**Choosing the strain along [0001] under uniaxial stress that gives TaNbCN (P3m1) a wanted Fermi velocity**

The task is to find the strain along [0001] under uniaxial stress that gives TaNbCN (P3m1) a Fermi velocity of 3.798 ×10⁵ m/s. The result may differ from the target by 0.004 ×10⁵ m/s. Each run uses PBEsol in SIESTA 5.4.2. The only settings that can be computed are -1.5, -0.75, 0, +0.75 and +1.5 %.

We begin with a run at -1.5 %. This gives 3.742 ×10⁵ m/s. The first run was made at a setting at one end of the range, and its value was too low, so only settings on one side remain. The next run therefore uses -0.75 %, which gives 3.765 ×10⁵ m/s. A straight line through the two latest runs suggests about +0.33 %. The run is made at 0 %, the closest available setting. It gives 3.796 ×10⁵ m/s. The result lies within the tolerance. The search took three runs in total.